Calculations with mBJ in VASP 6.6.1, done one candidate at a time, are used to find which of 9 crystals of space group Pm has a band gap of 1.73 eV within 0.09 eV. The crystal structures had been relaxed with PBE before these calculations. Known values of mean atomic mass for all candidates are listed below.

| candidate | mean atomic mass (u) |
|---|---|
| Si2GeN4 | 26.4 |
| MgCd5Te3S3 | 88.8 |
| AlIn5P6 | 65.6 |
| SiGeSn2O8 | 38.8 |
| AlInSbAs | 84.6 |
| Cd4TeSeS2 | 90.0 |
| Si2Ge3PbN8 | 42.4 |
| Si4GeSnN8 | 29.7 |
| Sc3GaN4 | 32.6 |

Within crystals of space group Pm, earlier results link a higher mean atomic mass to a smaller band gap in most cases, which guides the choice of candidates.

1. A first calculation, for AlInSbAs, yields 0.57 eV.
2. With the result too low, AlIn5P6 is chosen for its lower mean atomic mass of 65.6 u. It returns 1.67 eV.

The search ends here, since this crystal meets the target of 1.73 eV.